The aim is to identify, among 10 crystals that contain magnesium, one with a band gap of 3.3 eV within 0.2 eV. The candidates are calculated one after the other with HSE06 in VASP. All calculations were performed on structures that had been relaxed with PBE beforehand. The mean atomic mass of each candidate is already known and is listed in the table below.

| candidate | structure | mean atomic mass (u) |
|---|---|---|
| MgSO4 | Cmcm | 20.06 |
| Mg2ScTaO6 | Pmm2 | 37.05 |
| Mg2PI | P3m1 | 51.62 |
| Mg3TeSeS | P3m1 | 51.92 |
| MgZnO2 | Pm | 30.42 |
| RbMgF3 | cubic perovskite | 33.35 |
| MgRh2O4 | spinel | 42.02 |
| MgSiN2 | P3m1 | 20.10 |
| Mg2ZnCdO4 | P3m1 | 36.30 |
| MgCd2Te3 | I-4m2 | 105.32 |

The selection makes use of the observation, from earlier results for crystals that contain magnesium, that a higher mean atomic mass is mostly accompanied by a smaller band gap. For the first candidate, RbMgF3, the calculation gives 9.2 eV. The value is too high. The next candidate is therefore MgCd2Te3, whose mean atomic mass is higher, at 105.32 u, and for which 1.9 eV is obtained. A crystal with a lower mean atomic mass is needed because the last value is too low. The choice falls on Mg3TeSeS (mean atomic mass 51.92 u), which gives 2.3 eV. Since the value falls short of the target, a candidate with a lower mean atomic mass is chosen, namely MgRh2O4 (42.02 u). The calculation yields 3.2 eV. With 3.2 eV, MgRh2O4 meets the target of 3.3 eV, after four runs.